At which biaxial strain in the (001) plane does the density of Zr2WMoN4 (Cm) reach 9.67 g/cm³, within 0.01 g/cm³? I answer this with r2SCAN calculations in VASP 6.6.1. The available settings are -1, -0.5, 0, +0.5 and +1 %. I cannot run the calculation at any other value.

At 0 %, the first calculation yields 9.65 g/cm³. At this point the result was too low. It is known that stretching a crystal usually lowers its density, so the next run used -0.5 % and gave 9.71 g/cm³. No setting meets the target. Settings -0.5 % and 0 % are neighbours, and 9.67 g/cm³ falls between their results, yet both miss by more than the tolerance. I report 0 % as the closest, at 9.65 g/cm³, and note that linear interpolation puts the target near -0.17 %.